Which of 8 crystals that contain germanium has a Young's modulus of 246 GPa, to within 9 GPa? To find out, the Young's modulus is calculated for one candidate at a time with PBE in VASP.

The volume per atom of every candidate is known from earlier calculations and is listed here.

| candidate | volume per atom (Å³) |
|---|---|
| SiGe (Pm) | 21.9 |
| Ca3GeP (Pm-3m) | 31.3 |
| Si5GeSnC5 (R3) | 12.9 |
| HfAl2GeO6 (P4/mmm) | 9.9 |
| GePb3Se4 (Pm-3m) | 28.5 |
| Sc3GaGe (Pm-3m) | 25.3 |
| SiGeSn2O8 (Pmmm) | 10.7 |
| Zn3Si2GeN6 (P31m) | 11.2 |

The choice is guided by what earlier results show for crystals that contain germanium: those with a larger volume per atom mostly have a lower Young's modulus.

The first candidate is HfAl2GeO6, with a Young's modulus of 295 GPa. Too high, so we turn to a larger volume per atom, choosing Zn3Si2GeN6 (11.2 Å³), which gives 217 GPa. A straight line through the last two results puts the target at a volume per atom of about 10.7 Å³. The nearest of the remaining candidates is SiGeSn2O8, at 10.7 Å³, and it gives 252 GPa. With that result, the search has found its crystal, after three runs.